Which of 10 films with (001) faces has an electron affinity of 4.9 eV, within 0.2 eV? We calculate the electron affinity for one candidate at a time with PBEsol in SIESTA 5.4.2. For each candidate, earlier calculations supply the band gap, shown in the table that follows.

| candidate | crystal structure | film | band gap (eV) |
|---|---|---|---|
| PtP2(001) | Pa-3 | 5.7 Å | 0.51 |
| PbF2(001) | P4_12_12 | 6.0 Å | 4.01 |
| K4NaCl5(001) | I4/m | 12.3 Å | 5.29 |
| NaIO4(001) | I4_1/a | 8.8 Å | 1.68 |
| YNbO4(001) | P2/c | 10.5 Å | 3.42 |
| Ba2TiO4(001) | I4/mmm | 20.2 Å | 1.76 |
| NaClO4(001) | Cmcm | 14.2 Å | 5.59 |
| Al2Ga2SiO8(001) | C2/m | 22.4 Å | 1.70 |
| CsClO4(001) | F-43m | 12.1 Å | 5.39 |
| ZrSiO4(001) | I4_1/a | 10.5 Å | 4.05 |

The choice follows a trend in earlier results for films with (001) faces: where the band gap is larger, the electron affinity is mostly smaller.

The search begins with K4NaCl5(001). Its electron affinity comes out at 0.7 eV. This is too low, so the next candidate has a smaller band gap: NaIO4(001), at 1.68 eV. It gives 6.3 eV. Since the value is too high, the next choice is YNbO4(001), with a larger band gap of 3.42 eV. The calculation returns 3.7 eV. To bring the result up toward the target, we choose a smaller band gap: Ba2TiO4(001) with 1.76 eV, giving 1.1 eV. The result for Ba2TiO4(001) moves away from the target, against the rule of thumb, so the band gap does not decide the outcome alone. The search continues. Since the value is too low, the next choice is Al2Ga2SiO8(001), with a smaller band gap of 1.70 eV. The calculation returns 4.9 eV. The search therefore ends with this crystal as the one sought.